Using LDA in VASP, we searched for the strain along [111] under uniaxial stress that brings the maximum zone-centre phonon frequency without LO shift of CsAu (CsCl type) to 74 cm⁻¹, with a tolerance of 1 cm⁻¹. Our runs are restricted to -2.25, -1.5, -0.75 and 0 %, which means any answer must come from among these points.

A first run at −2.25 % yielded 77 cm⁻¹. After the first run, made at an extreme of the range, came out too high, the direction of the search was fixed, and the following run at −0.75 % produced 71 cm⁻¹. Following a straight line through the previous two results, we expected to meet the target at about −1.50 %. The closest available setting, −1.5 %, gave 74 cm⁻¹. The run at −1.5 % gave 74 cm⁻¹, which satisfies the target of 74 cm⁻¹. In total the search took three runs.